Question: which of these 11 crystals that contain magnesium reaches a band gap of 1.552 eV, within 0.100 eV? I answer it by calculating candidates one by one with PBE+D3 in GPAW. All structures were first relaxed with PBE, and I used them as they were. Below is the mean atomic mass of every candidate, known before the search.

```
candidate,mean atomic mass (u)
MgZn7S8 (P3m1),46.2
Mg2Zn3CdO6 (P3m1),37.8
Mg7ZnS8 (P3m1),30.7
Mg2AsI (R3m),62.6
MgS (wurtzite),28.2
Mg2CuAg (P4/mmm),55.0
MgZnCdO3 (Cmc2_1),41.7
MgZnAl4O8 (F-43m),23.3
MgSbF5 (P2_1/c),34.4
MgZnCdTe3 (P3m1),97.5
MgZn3O4 (Cm),35.6
```

Among crystals that contain magnesium, a higher mean atomic mass has mostly gone with a smaller band gap in earlier results, and this guides my choice. For MgZnCdO3, my first candidate, I obtain 0.952 eV. The result is below the target. Next I try MgSbF5, whose mean atomic mass is lower (34.4 u), and obtain 4.217 eV. A straight line through the last two results puts the target at a mean atomic mass of about 40.4 u. Of the crystals left, Mg2Zn3CdO6 comes nearest (37.8 u), and it gives 1.211 eV. Since that falls short, I pick MgZn3O4, with the lower mean atomic mass of 35.6 u. Its result is 1.278 eV. Result of the search: none. With the rule I applied and the values obtained in four runs, the wanted mean atomic mass should be between 34.4 u and 35.6 u. I checked the untried candidates, and none of them has a mean atomic mass in that range. The nearest of the computed results belongs to MgZn3O4, at 1.278 eV.